Here we look for a crystal with a Fermi velocity of 7.191 ×10⁵ m/s, within 0.100 ×10⁵ m/s, among 9 crystals with the fluorite structure. One candidate at a time is calculated with PW91 using FLEUR. One detail to keep in mind is that the crystal structures were relaxed with PBEsol before these calculations were made.

The mean atomic mass of each candidate is already known, as listed in the table below.

```
candidate  mean atomic mass (u)
LaH2                         47
NiSi2                        38
RuSi2                        52
LuH2                         59
TiSi2                        35
VH2                          18
NbH2                         32
TiH2                         17
CoSi2                        38
```

What do earlier results for crystals with the fluorite structure tell us? Mostly, a higher mean atomic mass goes together with a higher Fermi velocity, and we will let this guide the choice.

The first candidate is TiH2, and its Fermi velocity comes out as 1.932 ×10⁵ m/s. That falls short, so the next candidate is LuH2, with a higher mean atomic mass of 59 u. Its result is 7.154 ×10⁵ m/s. This is the crystal we were looking for, so the search is finished.